# Searching crystals that contain bismuth for a given transverse speed of sound

Among 8 crystals that contain bismuth, we seek a transverse speed of sound of 3.531 km/s, allowing a deviation of 0.060 km/s. Calculations with PBE in Quantum ESPRESSO proceed one candidate at a time.

We know the mean atomic mass of all candidates in advance, as the table below shows.

```
candidate       structure  mean atomic mass (u)
LaBi            rock salt                173.94
ScBi            rock salt                126.97
ScAl2BiO6              R3                 40.39
InBiN2             P4/mmm                 87.95
LaScAlBiO6             R3                 51.58
YPdBi        half-Heusler                134.77
Zr4Co4Bi3Sb         P-43m                112.44
Al2BiAs             P-4m2                 84.47
```

The choice of the next candidate follows a trend seen in earlier results for crystals that contain bismuth: a higher mean atomic mass mostly comes with a lower transverse speed of sound. The search starts with LaBi. Its transverse speed of sound is 1.839 km/s. We are below the target and move to ScAl2BiO6, whose mean atomic mass of 40.39 u is lower. This gives 3.761 km/s. A linear estimate from the last two results places the target near a mean atomic mass of 56.37 u. We take LaScAlBiO6, the closest of those left at 51.58 u, and obtain 2.846 km/s. After three runs, the search ends without a match. The results so far, together with the rule that guides the search, place the wanted crystal at a mean atomic mass between 40.39 u and 51.58 u, but none of the untried candidates falls in that range. The closest result belongs to ScAl2BiO6, at 3.761 km/s.